## Screening films that contain gallium for a given ionisation energy

The task is to find, among 15 films that contain gallium, a crystal whose ionisation energy is 5.166 eV within 0.060 eV. Calculations with PBE+D3(BJ) in SIESTA treat one candidate after another. All structures were taken after a relaxation with PBEsol. The table lists the band gap of every candidate, taken from earlier calculations.

| candidate | crystal structure | film | band gap (eV) |
|---|---|---|---|
| GaAlN2(110) | P4/mmm | 4.1 Å | 1.2 |
| GaIn4AsP4(010) | Cm | 4.1 Å | 1.8 |
| GaN(11-20) | R-3m | 6.3 Å | 0.7 |
| Ga2InP3(11-20) | P3m1 | 7.9 Å | 1.3 |
| Al4Ga2Bi3Sb3(11-20) | – | 9 Å, Bi at the surface | 0.5 |
| GaInO3(10-10) | P6_3/mmc | 8.6 Å | 1.2 |
| Al2GaIn2As5(11-20) | R3m | 4.1 Å | 1.8 |
| GaInN2(11-20) | P3m1 | 10.1 Å | 0.9 |
| GaInSb2(11-20) | P3m1 | 8.9 Å | 1.0 |
| GaAlAs2(11-20) | P3m1 | 4.0 Å | 2.0 |
| Al2GaSb3(11-20) | – | 9 Å, Sb at the surface | 0.7 |
| Al4Ga2Sb3P3(11-20) | – | 9 Å, P at the surface | 0.7 |
| GaSb(10-10) | wurtzite | 3.7 Å | 1.3 |
| Ga2AsP(11-20) | P3m1 | 7.8 Å | 1.6 |
| Al2Ga3Sb2As3(11-20) | R3m | 8.3 Å | 0.9 |

Earlier results for films that contain gallium show that those with a larger band gap mostly have a higher ionisation energy. This guides the choice among the candidates. First comes Al2GaSb3(11-20), whose ionisation energy is 4.597 eV. To raise the result, we choose GaAlN2(110), whose band gap of 1.2 eV is larger. The calculation gives 4.416 eV. The result for GaAlN2(110) moved away from the target, against the rule of thumb. So the band gap is not all that counts, and the search continues. To raise the result, we choose GaIn4AsP4(010), whose band gap of 1.8 eV is larger. The calculation gives 5.224 eV. That settles the search: this crystal is the one wanted.